### Search over share of I replaced by Cl for the wanted band gap of Zn2PI (single layer)

The question for Zn2PI (single layer) is at which share of I replaced by Cl its band gap reaches 1.84 eV, within 0.06 eV. We are answering it with GLLB-SC calculations in GPAW. For the geometry, we relied on structures relaxed earlier with PBEsol. The available settings are 0, 33.3, 66.7 and 100 %, and nothing in between can be run.

First up is the run at 100 %, which gives 1.04 eV.

A value that is too low from the very end of the range narrows things down to one side. Our next run therefore used 33.3 %, and it returned 1.82 eV.

This meets the target of 1.84 eV within the tolerance, and the search is finished.